# Searching crystals with the cubic perovskite structure for a chosen lattice parameter a

Among 9 crystals with the cubic perovskite structure, we search for one with a lattice parameter a of 4.12 Å, within 0.08 Å, calculating each candidate in turn with PBEsol+D3(BJ)+ATM in GPAW. The mean atomic mass of every candidate is already known, as the table below lists.

```
candidate  mean atomic mass (u)
BaTaO3                    73.26
CsPbBr3                  115.96
SrNbO3                    45.70
CsPbCl3                   89.29
PbZrO3                    69.28
CsSnI3                   126.46
BaPbO3                    78.51
SrFeO3                    38.29
KAlO3                     22.82
```

In earlier results for crystals with the cubic perovskite structure, candidates whose mean atomic mass is higher mostly have a lattice parameter a that is larger. This guides which one the search tries.

First up is SrNbO3, yielding 3.99 Å. To raise the value, we try PbZrO3, with a mean atomic mass of 69.28 u, which is higher. It returns 4.11 Å. The result meets the target of 4.12 Å, so this crystal is the answer.